# What biaxial strain in the (110) plane gives ZnO (zinc blende) the volume per atom we are after

The aim was a volume per atom of 11.48 Å³ for ZnO (zinc blende), within 0.03 Å³, by adjusting the biaxial strain in the (110) plane. All runs were PBEsol calculations in VASP 6.6.1. I should mention that I'm limited to -4.5, -3, -1.5 and 0 %, and runs at any other setting aren't possible.

The first run, at 0 %, gave 11.84 Å³. Because stretching a crystal usually gives it more volume, a value that is too high tells you which side of the range to search. I therefore went to -1.5 % and got 11.67 Å³. A linear estimate from the last two points puts the target at roughly -3.2 %, so the next run was at -3 %, the closest available setting, giving 11.50 Å³. That falls within the tolerance, so no further runs were needed.